## Volume per atom of ZrTi2TaSi4 (Pmmm) and the pressure required for a given value

This entry determines, by calculations with PBEsol in VASP, the pressure that brings the volume per atom of ZrTi2TaSi4 (Pmmm) to 15.14 Å³ within 0.04 Å³. Only the settings 0, 2, 4, 6 and 8 GPa may be used for the runs.

The first calculation, at 0 GPa, yields 15.33 Å³. The last value was too high, and pressure lowers the volume per atom. Accordingly, 2 GPa is tried next and yields 15.12 Å³.

This falls within the tolerance of the target, so the search ends. The runs, interpolated, put exactly 15.14 Å³ at a setting of about 1.81 GPa.